The target is a lattice parameter c of 20.33 Å for Ge3Sn (R3m), with a tolerance of 0.02 Å. We vary the share of Ge replaced by P and compute each setting with r2SCAN in VASP. We restrict the calculations to the settings 0, 4.76, 8.33 and 16.67 %, since the setup admits no others.

We start at 16.67 % and obtain 19.82 Å. The value from the first run is too low. That run used an extreme setting, so the search moves to the one side left open and tries 4.76 %. The result is 20.38 Å. We narrow the range between 4.76 % and 16.67 % with a run at 8.33 %. It yields 20.33 Å. The result meets the target of 20.33 Å within the tolerance, so the search stops here.

All runs from this protocol appear below, in the order we carry them out.

```
share replaced (%)  c (Å)
16.67               19.82
4.76                20.38
8.33                20.33
```